**Search over pressure for the wanted volume per atom of GaTlBi2 (P4/mmm)**

The question for GaTlBi2 (P4/mmm) is at which pressure its volume per atom reaches 28.31 Å³, within 0.20 Å³. We are answering it with PET-MAD-S 1.6 calculations in UPET 0.3.1. We can carry out the calculations at 0, 1.5, 3 and 6 GPa, and at no other settings.

The first run, at 3 GPa, gives 27.33 Å³. Our current value is too low, and pressure lowers the volume per atom. That tells us which side to search, so the next setting was 0 GPa, giving 29.44 Å³. The linear estimate from the two most recent runs is about 1.6 GPa, so we went to the nearest available setting, 1.5 GPa. That gives 28.30 Å³. This is close enough to the target of 28.31 Å³, and we stop after three runs.